## Determination of the biaxial strain in the (0001) plane at which YAlN2 (P3m1) attains a target strain normal to the plane

The biaxial strain in the (0001) plane at which the strain normal to the plane of YAlN2 (P3m1) reaches −1.7 %, within 0.3 %, was sought by calculations at the PBEsol level with VASP. Calculations can be performed only at the following settings: -3, -1.5, +1.5 and +3 %.

A first calculation was made at −1.5 %, yielding 1.6 %. So far the result is too high. It is known that a crystal that is stretched in a plane usually gets thinner across it. Accordingly, +1.5 % is chosen as the next setting, and −1.7 % is obtained. The target of −1.7 % is thus met within the tolerance, and the search is ended after two runs.